We searched 13 crystals of space group Cmcm for one with a transverse speed of sound of 2.999 km/s (within 0.080 km/s). Candidates were calculated one after another with r2SCAN in VASP. Each candidate's mean atomic mass was available before the search:

| candidate | mean atomic mass (u) |
|---|---|
| Si3Sn | 50.74 |
| VAlO4 | 23.65 |
| TiSi | 37.98 |
| VInO4 | 38.29 |
| HfSi2 | 78.22 |
| LaCN2F | 39.59 |
| NiB | 34.75 |
| MgVO3 | 24.65 |
| Sn | 118.71 |
| ZrSi | 59.65 |
| Al3SbAs2 | 58.76 |
| ZrSi2 | 49.13 |
| HfSi | 103.29 |

The choice followed earlier results for crystals of space group Cmcm, in which a higher mean atomic mass was mostly accompanied by a lower transverse speed of sound.

First calculated was TiSi, with a transverse speed of sound of 4.769 km/s. The value was above the target. We moved to a higher mean atomic mass and took HfSi (103.29 u), which gave 3.136 km/s. The last two results, on a straight line, pointed to a mean atomic mass of about 108.77 u. Among those left, Sn (118.71 u) was nearest. Its result was 1.980 km/s. Between 103.29 u and 118.71 u was where the mean atomic mass of the wanted crystal should have been, according to the search rule and the results collected. When the search ended, no candidate left untried had a mean atomic mass in that range. The result nearest to it came from HfSi, at 3.136 km/s.